Which of 10 crystals of four elements has a band gap of 1.65 eV, within 0.07 eV? The band gap is calculated with optB86b-vdW in VASP, one candidate at a time. Relaxation of the structures was done separately, with PBEsol.

Known values of mean atomic mass for the candidates:

```
candidate            mean atomic mass (u)
Cs2GeSnI6 (Fm-3m)                     122
Co5Ru2Si2Ge2 (P3m1)                    63
ZnCdSeS (R3m)                          72
Na6WSiO8 (P2)                          30
YScGaN3 (I4mm)                         41
SrCaRu2O6 (I-42m)                      43
Mg2GeSnN4 (Pc)                         37
La2ZnPd2Sn (Pc)                       112
SrCaSn2O6 (Fm-3m)                      46
MnFeCo2Ni4 (Pmm2)                      58
```

In earlier results for crystals of four elements, mean atomic mass and band gap mostly move in opposite directions, a higher mean atomic mass coming with lower values of band gap. The next candidate is chosen accordingly.

For Co5Ru2Si2Ge2, the first candidate, the band gap is 0.00 eV. That is too low, so a crystal with a lower mean atomic mass comes next: Na6WSiO8, with 30 u. It gives 3.07 eV. By a straight line through the last two points, the target lies at a mean atomic mass near 45 u. The closest candidate left, SrCaSn2O6 at 46 u, yields 1.66 eV. This is the crystal that was looked for, and the search ends.